The aim is to find the biaxial strain in the (100) plane at which the band gap of HgCl (I4/mmm) reaches 2.095 eV, to within 0.004 eV. This is determined from calculations with rev-vdW-DF2 in VASP. The settings open to calculation are limited to -2, -1, 0, +1 and +2 %.

The first run, at +2 %, gives 2.054 eV. A value below the target from the first run, taken at an end of the range, leaves only one direction open. Next in that direction is +1 %, with a result of 2.095 eV. That is close enough to the target of 2.095 eV, and the search stops after two runs.